# Target volume per atom of Hf4SeS7 (P3m1): scan over biaxial strain in the (0001) plane

Calculations with PBE+D3(BJ) in the unnamed code were run for Hf4SeS7 (P3m1) to find the biaxial strain in the (0001) plane giving a volume per atom of 21.74 Å³, within 0.04 Å³. Runs could be carried out only at -2.25, -1.5, -0.75 and 0 %.

Starting at 0 %, the calculation returned 22.03 Å³. The value at that point was too high. Since stretching a crystal usually gives it more volume, the next run used -1.5 %, which gave 21.49 Å³. A linear estimate from the last two runs put the target at about -0.81 %, so we ran at -0.75 %, the closest setting available. It gave 21.76 Å³. This met the requirement, and no further runs were made.